### Which of the crystals of space group R3m meets a set formation energy

Target: a formation energy of -0.1480 eV/atom, within 0.0300 eV/atom, from a pool of 12 crystals of space group R3m. Each run covers one candidate, using PBE+D3 in SIESTA 5.4.2. The candidates and their known mean atomic masses are as follows.

```
candidate    mean atomic mass (u)
MgHgS2                         72
Hg6PbTe7                      165
KClO3                          25
Al2TeSe                        65
K4ZnAsP                        47
Hg5Te4Se                      159
Cd5Te4Se                      115
BiSbTe2Se                     133
CsClO3                         43
CdHgTeS                       118
MgHgTeSe                      108
KNaLi2I2Cl2                    50
```

Among crystals of space group R3m, a higher mean atomic mass has mostly gone with a higher formation energy in earlier results, and the search uses this as a guide.

1. First up is Cd5Te4Se: -0.3873 eV/atom.
2. Since the result falls short, the next pick has a higher mean atomic mass: BiSbTe2Se at 133 u, yielding -0.2449 eV/atom.
3. A straight line through the last two results puts the target at a mean atomic mass of about 145 u. Of the candidates left, Hg5Te4Se comes nearest with 159 u, and it gives -0.1807 eV/atom.
4. With the result too low, we turn to Hg6PbTe7, which has a higher mean atomic mass (165 u). Result: -0.1482 eV/atom.

With -0.1482 eV/atom, Hg6PbTe7 reaches the target of -0.1480 eV/atom. This took four runs.